Finding the biaxial strain in the (11-20) plane that gives ZnCd5Te6 (P3m1) a chosen minimum direct gap

Using LDA in GPAW 26.7.0, we search for the biaxial strain in the (11-20) plane at which the minimum direct gap of ZnCd5Te6 (P3m1) comes to 0.58 eV, allowing a deviation of 0.02 eV. Our calculations admit no settings other than 0, +0.75, +1.5 and +2.25 %.

We start the search at 0 %, which gives 0.61 eV.

An extreme setting starts the search, and its result exceeds the target. This leaves candidates on one side only. Among them, +0.75 % comes next and gives 0.53 eV. The search ends without a setting inside the tolerance. The results for 0 % and +0.75 %, which are adjacent, bracket the target 0.58 eV. Of these, 0 % comes closest and gives 0.61 eV. Interpolating linearly between them yields about +0.28 % for the target.